Which of 10 crystals of the Cu3Au type has a transverse speed of sound of 2.02 km/s, within 0.05 km/s? To answer this, I calculated the transverse speed of sound of one candidate after another with EAM in LAMMPS. The mean nearest-neighbour distance of each candidate is known from earlier calculations and is listed below.

<table>
<tr><th>candidate</th><th>mean nearest-neighbour distance (Å)</th></tr>
<tr><td>FeCu3</td><td>2.5646</td></tr>
<tr><td>Al3Ni</td><td>2.6881</td></tr>
<tr><td>CoPt3</td><td>2.7020</td></tr>
<tr><td>Ag3Pd</td><td>2.8485</td></tr>
<tr><td>Ag3Pt</td><td>2.8243</td></tr>
<tr><td>Cu3Pd</td><td>2.6166</td></tr>
<tr><td>FeCo3</td><td>2.5161</td></tr>
<tr><td>ZrNi3</td><td>2.6269</td></tr>
<tr><td>MgAu3</td><td>2.9196</td></tr>
<tr><td>Au3Pd</td><td>2.8513</td></tr>
</table>

Among crystals of the Cu3Au type, a larger mean nearest-neighbour distance has mostly gone with a lower transverse speed of sound in earlier results, and I chose candidates accordingly.

Starting with ZrNi3, I obtain 2.53 km/s.

The value is above the target. Moving to a larger mean nearest-neighbour distance, I calculated CoPt3, whose mean nearest-neighbour distance is 2.7020 Å, and found 2.05 km/s.

That is within the tolerance of the target, and I stopped the search at this crystal.